### How to find the share of P replaced by As that gives GaInP2 (Pmc2_1) a wanted density

We want to find the share of P replaced by As at which GaInP2 (Pmc2_1) has a density of 4.52 g/cm³, allowing 0.05 g/cm³ either way. Each run is a calculation with PBE+D3 in CP2K. Runs are available at 0, 25, 50, 75 and 100 % and at no other settings.

The first run, at 75 %, gives 5.09 g/cm³. Since the value is too high and one run gives no direction, we probe at 25 %. This gives 4.65 g/cm³. From a linear estimate through the last two runs we get about 10 %, so we run at the nearest available setting, 0 %. It gives 4.41 g/cm³. No setting reaches the target within the tolerance. The target of 4.52 g/cm³ lies between the results for the neighbouring settings 0 % and 25 %, but neither result is close enough. The closest is 0 %, with 4.41 g/cm³. A straight line between the two results reaches the target at about 11 %.